For SiC3 (P-4m2), the biaxial strain in the (001) plane that brings the volume per atom to 8.25 Å³ within 0.03 Å³ was sought through calculations with PET-MAD-S 1.6+D3(BJ) in UPET. Only the values 0, +1.5, +3 and +4.5 % can be sampled in the calculations.

The first run, at 0 %, gave 7.89 Å³.

Because stretching a crystal usually gives it more volume, a value that is too low indicates on which side the next setting should lie. Accordingly, +1.5 % was tried, with a result of 8.08 Å³.

By a linear estimate, the target is reached at about +2.8 %. The run at the nearest setting, +3 %, yielded 8.27 Å³.

The target of 8.25 Å³ was thus met within the tolerance, and no further runs were made.